Finding a crystal with a set band gap among crystals that contain gallium

I search 10 crystals that contain gallium for a band gap of 1.10 eV ± 0.07 eV, calculating one candidate after another with PBE+D3 in GPAW 26.7.0. The crystal structures were relaxed beforehand with PBE. For guidance, here is the mean atomic mass of each candidate, known beforehand.

```
candidate    structure  mean atomic mass (u)
AlGa5P6             Cm                  46.8
GaSb       zinc blende                  95.7
Ga8SbAsP6           Cm                  58.8
GaP        zinc blende                  50.3
Al2GaAs2P         Imm2                  50.8
GaInSbAs3         P3m1                  88.5
Ga3InP4          P-43m                  56.0
AlGaIn6P8           P1                  64.6
GaInAsN           P3m1                  68.4
AlGa2InO6           R3                  37.7
```

I rely on a trend from earlier results for crystals that contain gallium: those whose mean atomic mass is higher mostly have a band gap that is smaller.

I start with AlGa5P6, which gives 1.67 eV. Too high. I pick Ga8SbAsP6, with a higher mean atomic mass of 58.8 u, and get 0.42 eV. Drawing a straight line through the last two points, I expect the target at a mean atomic mass of roughly 52.3 u. I pick Al2GaAs2P (50.8 u) and get 1.50 eV. A linear estimate places the target at about 53.8 u in mean atomic mass. Among the remaining crystals, Ga3InP4 (56.0 u) is nearest. Its result is 1.09 eV. This crystal fits the requirement. Search complete.